# Shear strain between [1-100] and [11-20] and the mean nearest-neighbour distance of LaPt5 (P6/mmm)

The task is to locate the shear strain between [1-100] and [11-20] for which the mean nearest-neighbour distance of LaPt5 (P6/mmm) equals 2.7416 Å, with a tolerance of 0.0020 Å. All runs use r2SCAN in GPAW 26.7.0. Runs can be carried out at 0, +1.8, +3.6 and +5.4 %, and at no other settings.

At 0 %, the initial calculation yields 2.7776 Å. Because the opening run at the extreme end of the range already produced a value above the target, the search could move in one direction only. At +3.6 % the result was 2.7544 Å.

A straight line through the last two runs reaches the target at about +5.6 %. The nearest available setting is +5.4 %, which gives 2.7412 Å. That value is acceptable, and the search is complete.